Search for the biaxial strain in the (010) plane that brings the maximum atomic spin moment of NbVO4 (Cmmm) to 1.29 μB, within 0.01 μB, using PBEsol calculations in Quantum ESPRESSO 7.5. Calculations are limited to the settings 0, +1, +2 and +3 %.

First run at 0 %: 1.19 μB. A value below the target at the end of the range leaves only one direction open. The run with +2 % comes next and gives 1.26 μB. Drawing a straight line through the last two points puts the target near +2.9 %. The closest setting on offer is +3 %. Result: 1.29 μB. That meets the target of 1.29 μB within tolerance. No further runs needed.